This search looked for a crystal among 14 crystals of space group Pm-3m whose maximum zone-centre phonon frequency without LO shift came to 317.5 cm⁻¹ within 20.0 cm⁻¹, calculating each candidate in turn with SevenNet-0 in SevenNet. For all candidates, the mean atomic mass had been known in advance:

```
candidate  mean atomic mass (u)
Ba3GeO                    100.1
Ge4Te3Se                   94.0
Mg3ZnSe4                   56.8
Ca3AsN                     41.8
Ti3VC4                     30.3
TaMo3C4                    64.6
Ca3InO                     50.2
Li3OF                      11.2
Gd3ZnC                    109.8
CoNi3Pt8                  149.6
Sr3InO                     78.7
In8Ag3Au                  119.9
Pd3RuSi8                   53.8
Ba3InO                    108.6
```

The choice of candidates followed earlier results for crystals of space group Pm-3m, in which a higher mean atomic mass mostly came with a lower maximum zone-centre phonon frequency without LO shift. The first candidate was Ba3GeO, with a maximum zone-centre phonon frequency without LO shift of 202.8 cm⁻¹. The value lay below the target. Sr3InO, with a lower mean atomic mass of 78.7 u, was calculated next and gave 250.6 cm⁻¹. The linear estimate from the last two results pointed to a mean atomic mass of about 48.7 u, and Ca3InO, whose mean atomic mass was 50.2 u, came closest of the remaining crystals. It gave 226.7 cm⁻¹. Ca3InO did not follow the expected trend. Its result lay further from the target, showing that more than the mean atomic mass mattered, and the search continued from there. A result that low called for a lower mean atomic mass. The next candidate, Ti3VC4, with a mean atomic mass of 30.3 u, gave 605.7 cm⁻¹. From the last two results, a straight line gave a mean atomic mass of roughly 45.4 u for the target. Ca3AsN, with 41.8 u, was nearest among those left and gave 313.8 cm⁻¹. The result matched the target of 317.5 cm⁻¹ within the tolerance, so this crystal was the one sought.